One at a time, 15 films that contain cadmium are calculated with PBE in the unnamed plane-wave code until one gives a band gap of 1.06 eV within 0.07 eV.

From earlier calculations, the mean nearest-neighbour distance of every candidate is already known and is given in the following table.

| candidate | crystal structure | film | mean nearest-neighbour distance (Å) |
|---|---|---|---|
| CdAs(001) | Pbca | 4.1 Å | 2.56 |
| Cd2Hg2Te3Se(11-20) | R3m | 6.9 Å | 2.75 |
| Cd2Hg3Te3Se2(010) | Cm | 9.2 Å | 2.70 |
| Cd2SeS(110) | – | 8 Å, S at the surface | 2.61 |
| Cd2TeSe(110) | – | 8 Å, Te at the surface | 2.81 |
| CdPbTeS(11-20) | R3m | 8.5 Å | 2.61 |
| CdPbSeS(11-20) | R3m | 10.6 Å | 2.59 |
| Zn6Cd2TeS7(11-20) | – | 8 Å, Te at the surface | 2.34 |
| Cd2Hg2SeS3(11-20) | P3m1 | 4.3 Å | 2.49 |
| Hf3TaCdPt(100) | – | 12 Å, Ta at the surface | 2.79 |
| MgZn3CdGeO6(10-10) | – | 10 Å, Ge at the surface | 1.98 |
| BaCdPF(100) | P4/nmm | 10.9 Å | 2.61 |
| Zn2CdO3(100) | Cmc2_1 | 5.1 Å | 1.95 |
| Na2CdPb(110) | F-43m | 8.0 Å | 3.17 |
| Ba4CdHgSn2(10-10) | R-3m | 8.7 Å | 3.52 |

Earlier results for films that contain cadmium indicate that those with a larger mean nearest-neighbour distance mostly have a smaller band gap, which is used to guide the search.

1. Starting with Ba4CdHgSn2(10-10) yields 0.00 eV.
2. A smaller mean nearest-neighbour distance is needed, and Cd2TeSe(110) (2.81 Å) is calculated next, returning 0.00 eV.
3. Next is Cd2Hg2SeS3(11-20), whose mean nearest-neighbour distance of 2.49 Å is smaller. Its result is 1.77 eV.
4. A larger mean nearest-neighbour distance is needed, and Hf3TaCdPt(100) (2.79 Å) is calculated next, returning 0.00 eV.
5. Since the value is too low, CdAs(001) is tried next, having a smaller mean nearest-neighbour distance of 2.56 Å. It yields 1.07 eV.

With this, the crystal sought is found after five runs.